Using PBEsol in VASP 6.6.1, the density is calculated for one candidate after another, in order to find which of 9 crystals that contain palladium reaches 10.073 g/cm³ within 0.200 g/cm³. The table below lists the mean atomic mass of each candidate, which is already known.

```
candidate           mean atomic mass (u)
VNi2Pd3SiGe2 (Pm)                  73.44
Ti7PdSi8 (Pm)                      41.64
LuPd2Pb (Heusler)                 148.75
MnFeNi3Pd3 (P2/m)                  75.77
Co2Pd2RuSi5 (P4mm)                 57.22
Ta3CoPd2Ge3 (Amm2)                114.72
Ni2Pd (P-3m1)                      74.60
CoNi6Pd (P4/mmm)                   64.69
CoPd6PtSi8 (Pm)                    69.83
```

Among crystals that contain palladium, a higher mean atomic mass has in earlier results mostly gone with a higher density, and the search is guided accordingly. The first candidate is CoPd6PtSi8, whose density comes out as 8.181 g/cm³. As the value falls short of the target, the next candidate should have a higher mean atomic mass. This is MnFeNi3Pd3, at 75.77 u, which gives 10.055 g/cm³. As this agrees with the target value of 10.073 g/cm³ within the tolerance, this crystal is the one sought.